The question is which biaxial strain in the (001) plane brings the volume per atom of TiO2 (I4_1/amd) to 11.374 Å³, within 0.010 Å³. Calculations with PBEsol in the unnamed plane-wave code answer it. The set of possible settings is limited to 0, +1, +2 and +3 %.

The first run, at +3 %, gives 11.531 Å³. The value so far is too high. It is known that stretching a crystal usually gives it more volume. This points to +2 %. The run there gave 11.443 Å³. A straight line through the last two runs reaches the target near +1.2 %. The nearest available setting is +1 %. It gives 11.370 Å³. This meets the target of 11.374 Å³ within the tolerance. The search stops after three runs.